Finding the strain along [100] under uniaxial stress for a target minimum direct gap in WMo3O12 (Pm)

At which strain along [100] under uniaxial stress does the minimum direct gap of WMo3O12 (Pm) come to 4.24 eV, within 0.03 eV? This is answered with calculations in GPAW, using HSE06@PBE. The geometries come from an earlier relaxation with rVV10, a separate method. The only settings that can be computed are -1.5, -0.75, 0, +0.75 and +1.5 %.

A first calculation at 0 % yields 3.94 eV. The first value lies below the target. One run cannot tell which way to move. A second run at +0.75 % gives 4.09 eV. A straight line through the two latest runs suggests about +1.50 %. The run is made at +1.5 %, the closest available setting. It gives 4.23 eV. This value is close enough to 4.24 eV. The search ends after three runs.